## Reaching a set lattice parameter a in BiSbTe2Se (single layer) by adjusting the share of Bi replaced by Sc

At which share of Bi replaced by Sc does the lattice parameter a of BiSbTe2Se (single layer) come to 4.229 Å, within 0.010 Å? Calculations with MACE-MPA-0 in MACE answer this. No values are stored for settings other than 0, 25, 50, 75 and 100 %.

First, at 25 %: 4.270 Å.

The value is above the target. With only one run, the direction is not yet known, so 0 % is tried next and gives 4.308 Å.

Following a straight line through the last two points, the target should be reached near 52 %. At 50 %, the closest available setting, the result is 4.224 Å.

With the target of 4.229 Å met within the tolerance, the search ends.